**Worked exercise: setting the mean nearest-neighbour distance of PtSn3S8 (R-3m) through the share of S replaced by Se**

Task: find the share of S replaced by Se that gave PtSn3S8 (R-3m) a mean nearest-neighbour distance of 2.56 Å, to within 0.01 Å. The calculations were done with PBEsol in VASP 6.6.1. Only 0, 25, 50, 87.5 and 100 % were open to calculation, so the answer had to be chosen from among these values.

Starting at 0 %, we found 2.46 Å. With the first run at the end of the available range and its result too low, every remaining candidate lay on one side. We took 25 % next and obtained 2.49 Å. From the last two runs, a linear estimate put the target at about 83 %. The nearest setting we could use was 87.5 %. It gave 2.56 Å. This was within the tolerance of the target, and the search ended after three runs.

The runs, in the order in which they were made, were as follows.

```
share replaced (%)  mean nearest-neighbour distance (Å)
0                                                  2.46
25                                                 2.49
87.5                                               2.56
```